# Screening of crystals that contain oxygen for a chosen value of the Debye temperature

Which of 12 crystals that contain oxygen reaches a Debye temperature of 527.82 K within 20.00 K? I address this with MACE-MPA-0 calculations in MACE, one candidate after another.

For each candidate, earlier calculations provide the volume per atom, which I list below.

| candidate | volume per atom (Å³) |
|---|---|
| CaZnO2 (I4_1/amd) | 12.21 |
| AlGaB2O6 (R-3) | 8.60 |
| CdCu2SnO4 (P-3m1) | 14.98 |
| MgTiO3 (R3c) | 10.60 |
| BPSO3 (P1) | 13.31 |
| Mg4HfSiO8 (F-43m) | 10.81 |
| Ag3SbO4 (P-43n) | 16.01 |
| SrMn2O4 (Fddd) | 13.40 |
| Hf4Si2GeSnO16 (P-4m2) | 11.88 |
| Ag6AsPO6 (R3) | 14.38 |
| Hf2ZnO5 (Cmcm) | 13.76 |
| GdLuO3 (P-3m1) | 13.54 |

Earlier results for crystals that contain oxygen show that those with a larger volume per atom mostly have a lower Debye temperature. I use this trend to guide the choice of the next candidate.

MgTiO3 is calculated first and gives 677.91 K. Since the value is too high, the next candidate should have a larger volume per atom. I take CaZnO2 (12.21 Å³), which yields 518.68 K. The value agrees with 527.82 K within the tolerance, so this crystal is the answer to the search.